Which of 10 crystals of space group Cm has a band gap of 4.183 eV, within 0.200 eV? Calculations in VASP with HSE06 answer this, one candidate after another. All structures had already been relaxed with r2SCAN. This is a different method from the one used for the values.

Before the search, the mean atomic mass is known for all candidates. Here are the values.

```json
[
  {"candidate": "B3SbAsP", "mean atomic mass (u)": 43},
  {"candidate": "YScAl4N6", "mean atomic mass (u)": 27},
  {"candidate": "Cu4SiSnTe6", "mean atomic mass (u)": 97},
  {"candidate": "LuY2ScO6", "mean atomic mass (u)": 49},
  {"candidate": "MgAlGaO4", "mean atomic mass (u)": 26},
  {"candidate": "CdHg3Se4", "mean atomic mass (u)": 129},
  {"candidate": "La4C4S3O", "mean atomic mass (u)": 60},
  {"candidate": "SnPb2Te2Se", "mean atomic mass (u)": 145},
  {"candidate": "AlGa3B2N6", "mean atomic mass (u)": 28},
  {"candidate": "HfIn4Si2GeO14", "mean atomic mass (u)": 45}
]
```

Earlier results for crystals of space group Cm help here. In them, mean atomic mass and band gap mostly move in opposite directions. The choice of candidate follows from this.

We start with La4C4S3O. The calculation gives 2.963 eV. The result is too low. The search moves to a lower mean atomic mass. The next candidate is AlGa3B2N6, at 28 u. It yields 4.094 eV. This crystal meets the target within the tolerance. No further candidates are needed.